This memo sets out a search among 11 crystals of space group I4/mmm for an effective hole mass of 0.51 mₑ within 0.05 mₑ, calculating one candidate at a time with PBEsol in GPAW. Values of minimum direct gap from earlier calculations are available for all candidates and are given here.

| candidate | minimum direct gap (eV) |
|---|---|
| MgPb2SeS2 | 1.006 |
| Sr2TiO4 | 2.142 |
| Ba2MgI2Cl4 | 3.566 |
| Mg4CI4 | 0.543 |
| Sr2HfO4 | 3.665 |
| Ag3IBr2 | 2.413 |
| Mg3H2Cl4 | 3.747 |
| BaLi2Se2 | 1.523 |
| Sr2ZrO4 | 3.268 |
| Ca4As2O | 1.358 |
| K2CdCl2F2 | 4.483 |

Among crystals of space group I4/mmm, a larger minimum direct gap has generally gone with a larger effective hole mass in earlier results, and the search is steered accordingly. Mg3H2Cl4 was calculated first and gives 0.87 mₑ. Being too high, this points towards a smaller minimum direct gap. The candidate Sr2ZrO4, with a minimum direct gap of 3.268 eV, gives 1.49 mₑ. Contrary to the rule of thumb, Sr2ZrO4 took the value further from the target, which shows that more than the minimum direct gap is involved. Since the value is too high, the search moves to a smaller minimum direct gap and takes Mg4CI4 (0.543 eV), which yields 0.51 mₑ. The target is met by Mg4CI4, at 0.51 mₑ. The search took three runs.